There are 12 crystals that contain bismuth to choose from. We look for one with a Young's modulus of 123.69 GPa, within 5.00 GPa. The Young's modulus is calculated with MACE-MPA-0 in MACE 0.3.16, one candidate at a time. For each candidate, the volume per atom is already known from previous calculations. The table collects them.

| candidate | structure | volume per atom (Å³) |
|---|---|---|
| Sn2BiSb3Te8 | Pm | 32.6 |
| Sr2VBiO6 | P4/mmm | 14.5 |
| Ca4BiSbO | I4mm | 26.9 |
| Na4BiSb3Se8 | R-3m | 26.7 |
| CeCu2BiSe2O2 | P4mm | 17.8 |
| LiZrTiBiO6 | Cm | 15.4 |
| Mg2BiSb3O12 | Cmm2 | 12.0 |
| AlGaBiSb | R3m | 31.5 |
| CuAgBi2O4 | P-6m2 | 18.2 |
| SnPbBiSbCl2O4 | Cm | 19.8 |
| NbSi2BiO8 | I-4m2 | 12.0 |
| Na4Bi3SbSe8 | R-3m | 27.3 |

For crystals that contain bismuth, earlier results link two properties. A larger volume per atom mostly comes with a lower Young's modulus. We pick candidates with this in mind.

We start with Mg2BiSb3O12. The result is 204.45 GPa. This is too high. So we pick a crystal with a larger volume per atom: SnPbBiSbCl2O4, with 19.8 Å³. It gives 44.18 GPa. A straight line through the last two results puts the target at a volume per atom of about 15.9 Å³. Of the remaining candidates, LiZrTiBiO6 comes nearest, with 15.4 Å³. It gives 60.55 GPa. Too low. We move to a smaller volume per atom and choose Sr2VBiO6 (14.5 Å³). The result is 158.81 GPa. Look at the range of volume per atom that the search points to. It runs from 14.5 Å³ to 15.4 Å³. This range follows from the results so far and from the rule that guided the search. None of the remaining candidates lies in it. Of all crystals tried in the four runs, Sr2VBiO6 came nearest, at 158.81 GPa. So the search ends without finding the wanted crystal.